# ZnS (zinc blende): adjusting biaxial strain in the (001) plane to reach a prescribed mean nearest-neighbour distance

At what biaxial strain in the (001) plane does ZnS (zinc blende) attain a mean nearest-neighbour distance of 2.326 Å, to within 0.001 Å? Calculations with PET-OMAD-S in UPET are used to answer this. Calculations are available only at the following settings: -2, -1, 0, +1 and +2 %.

The first run, at 0 %, gives 2.320 Å. The result up to this point is too low. Given that stretching a crystal usually moves its atoms apart, the setting +2 % is examined next. It gives 2.332 Å.

A straight line through the last two results reaches the target at about +1.0 %. The nearest available setting, +1 %, gives 2.326 Å. This agrees with the target of 2.326 Å within the tolerance, and the search ends after three runs.

The table that follows lists each of the runs described above, ordered as they were performed.

| strain (%) | mean nearest-neighbour distance (Å) |
|---|---|
| 0 | 2.320 |
| 2 | 2.332 |
| 1 | 2.326 |